**Which of the crystals that contain molybdenum has the wanted formation energy**

Target: a formation energy of -0.8248 eV/atom, give or take 0.0300 eV/atom. Candidates: 10 crystals that contain molybdenum. Method: rev-vdW-DF2 in Quantum ESPRESSO, one crystal per run. Known beforehand, the mean atomic mass of the candidates:

```
candidate   structure  mean atomic mass (u)
PtMoSe4          C2/m                   101
TaMoTe2S2        P3m1                    99
TiPtMo2Te8       Pmm2                   121
TiMoSe2S2       P-6m2                    61
PtMoSnS6         P3m1                    67
NbReWMoS8        Pmm2                    68
ZrMo2SnS8          P2                    55
TiMoSe2S2        P3m1                    61
WMoTe3Se       P2_1/m                   124
ReW2MoSe8        Pmm2                   107
```

Earlier results on crystals that contain molybdenum link the two properties. Where the mean atomic mass is higher, the formation energy is mostly higher as well, and this guides which candidate to try.

1. We start with PtMoSe4, which gives -0.2694 eV/atom.
2. Above target. Next is ZrMo2SnS8, with a lower mean atomic mass of 55 u. Result: -0.8345 eV/atom.

So this is the crystal we were looking for.